**Matching a required volume per atom within crystals that contain zirconium**

Among 14 crystals that contain zirconium, a volume per atom of 12.5 Å³, within 0.3 Å³, is sought. Each candidate is calculated in turn with LDA in VASP.

For all candidates the mean atomic mass is known and listed below.

| candidate | structure | mean atomic mass (u) |
|---|---|---|
| ZrTiO4 | P2_1 | 34 |
| Zr2Al3In3 | P-4m2 | 76 |
| ZrCr2MoN4 | P-3m1 | 43 |
| ZrHfO4 | I-42m | 56 |
| Sr2ZrMnO6 | P4/mmm | 42 |
| ZrHfTi2O8 | C222 | 41 |
| ZrSeS | P-6m2 | 67 |
| Zr2Ni2SiGe3 | Pm | 68 |
| ZrTiMo2Si4 | Pmm2 | 55 |
| BaZrO3 | cubic perovskite | 55 |
| MgZrTlIr | F-43m | 128 |
| ZrCu | CsCl type | 77 |
| BaNaZrNbO6 | F-43m | 44 |
| ZrHfSi2O8 | C222 | 38 |

Earlier results for crystals that contain zirconium show that a higher mean atomic mass mostly goes with a larger volume per atom. This guides the choice of candidates.

The search starts with BaNaZrNbO6, which gives 13.3 Å³.

This is too high, so the next candidate has a lower mean atomic mass: ZrHfSi2O8, with 38 u. It gives 11.1 Å³.

Drawing a straight line through the two most recent results points to a mean atomic mass of roughly 42 u. Among the candidates left, Sr2ZrMnO6 lies closest, at 42 u, and its calculation returned 12.3 Å³.

The result is within the tolerance. This crystal is the one sought, found after three runs.